Matching a wanted ionisation energy within a set of films that contain selenium

Which of 11 films that contain selenium has an ionisation energy of 4.653 eV, within 0.050 eV? The ionisation energy is calculated for one candidate at a time with PBEsol in SIESTA. The structures used here are those obtained from an earlier relaxation with PBE.

The table below lists the band gap of each candidate, taken from previous calculations.

| candidate | crystal structure | film | band gap (eV) |
|---|---|---|---|
| Zn2Cd3Se3S2(010) | Cm | 4.2 Å | 2.4 |
| Zn4CdSeS4(11-20) | R3m | 5.9 Å | 2.4 |
| La4Se3N2(100) | Pnnm | 7.2 Å | 1.4 |
| MgZn4Te4Se(100) | Imm2 | 8.7 Å | 1.9 |
| Ge4Se5S3(100) | C2 | 5.1 Å | 1.2 |
| Ag2Se(001) | P2_12_12_1 | 3.8 Å | 0.7 |
| Mg2SeS(11-20) | P3m1 | 6.2 Å | 2.9 |
| Pb3Se2S(11-20) | P-3m1 | 8.7 Å | 1.2 |
| Mg4TeSe3(11-20) | R3m | 10.8 Å | 2.2 |
| SnPb4Se3S2(11-20) | R-3m | 4.3 Å | 1.4 |
| CoSe2(001) | Pa-3 | 5.8 Å | 0.2 |

Among films that contain selenium, a larger band gap has in earlier results mostly gone together with a higher ionisation energy. The search makes use of this tendency.

1. The first result, for Zn4CdSeS4(11-20), is 6.068 eV.
2. The value lies above the target. Moving to a smaller band gap, the next choice is Ag2Se(001) (band gap: 0.7 eV), with the result 4.673 eV.

This is the crystal that was sought, and the search ends here.